Which of 14 crystals that contain aluminium has a band gap of 1.1 eV, within 0.1 eV? The band gap is determined for one candidate at a time with SIESTA using PBE. The crystal structures used here had previously been relaxed with PBEsol. For all candidates the mean atomic mass is available in advance, as the following table shows.

```
candidate             mean atomic mass (u)
AlGaW6 (Pm-3)                          150
Sr3AlN3 (P6_3/m)                        47
YSc2AlO6 (Cm)                           30
Al2S3 (R-3c)                            30
AlW2N3 (Immm)                           73
Al2CoNi (P2/m)                          43
Sc4Al3InN8 (P2/m)                       30
BaHfAl6Ni4 (P6/mmm)                     59
Al6Co2NiCuPt2 (Pmm2)                    66
AlMo3 (Pm-3n)                           79
AlIn5Cu3 (P3m1)                         88
Al5GaAs6 (Pm)                           55
AlGa2BiO6 (Cm)                          47
La2YAlO6 (P4/mmm)                       49
```

Earlier results for crystals that contain aluminium show that those with a higher mean atomic mass mostly have a smaller band gap, and this trend guided the choice of candidates.

AlMo3 is taken as the first candidate and yields 0.0 eV. As the result falls short of the target, the search turns to a crystal with a lower mean atomic mass, namely La2YAlO6 (49 u), and obtains 1.8 eV. On a linear estimate from the two latest results, the target corresponds to a mean atomic mass of roughly 61 u, so BaHfAl6Ni4 (59 u), the closest of those left, is calculated next and yields 0.0 eV. Joining the last two results by a straight line suggests a mean atomic mass near 53 u. The nearest remaining candidate is Al5GaAs6, with 55 u, for which the result is 1.5 eV. After four runs, the search ends without a match. Both the accumulated results and the selection rule point to a mean atomic mass between 55 u and 59 u for the sought crystal, but no remaining candidate lies in this range, and the nearest result, 1.5 eV, belongs to Al5GaAs6.